Calculations with r2SCAN0, run in VASP 6.6.1, are used here to find which of 14 crystals of three elements has a minimum direct gap of 3.53 eV, within a tolerance of 0.20 eV, testing one candidate at a time. These calculations start from structures that had already been relaxed, using PBEsol rather than the method applied here.

To guide the choice, the table below gives the mean atomic mass of each candidate, which is known in advance.

```
candidate         structure  mean atomic mass (u)
GaInAs2               P-4m2                  83.6
Y5InN6                 C2/m                  53.6
MgCrO4                 Cmcm                  23.4
Si5GeN8                  Pm                  23.2
Na2WO4               spinel                  42.0
YScN2                   R3m                  40.5
SnPbO3     cubic perovskite                  74.8
MgCd2Se3               P3m1                  81.0
ScTaO4                 Cmmm                  48.3
Zn3CdSe4              P-43m                  78.1
LiGaO2               Pna2_1                  27.2
MgZnTe2               P-4m2                  86.2
Y3InN4                Pm-3m                  54.7
LuNbO4                P-4m2                  55.3
```

For crystals of three elements, earlier results suggest a useful rule: where the mean atomic mass is higher, the minimum direct gap is mostly smaller. This helps decide which candidate to try.

Starting with LuNbO4, we find a minimum direct gap of 4.55 eV.

The last result lies above the target, which calls for a higher mean atomic mass. The candidate SnPbO3, at 74.8 u, yields 5.68 eV.

Contrary to what the mean atomic mass suggested, SnPbO3 takes the result further from the target. The rule of thumb has its limits, and we carry on. To bring the value down toward the target, we take MgZnTe2, with a higher mean atomic mass of 86.2 u. Its result is 3.50 eV.

With 3.50 eV, MgZnTe2 meets the target of 3.53 eV. The search took three runs.